Which biaxial strain in the (001) plane brings the volume per atom of Sr2Ti2Sb2OF2 (I4/mmm) to 20.53 Å³, within 0.01 Å³? Calculations with PET-OMat-S in UPET can answer this. Calculations can only be run at the following settings: 0, +0.5, +1 and +1.5 %.

At 0 %, the calculation gives 20.24 Å³. Because stretching a crystal usually gives it more volume, and the current value is too low, the appropriate next step is +1 %. The run there gives 20.45 Å³.

Drawing a straight line through the two most recent points puts the target near +1.38 %, so the next run is at +1.5 %, the closest setting available, and it yields 20.53 Å³. This lies within the tolerance, so the search ends here.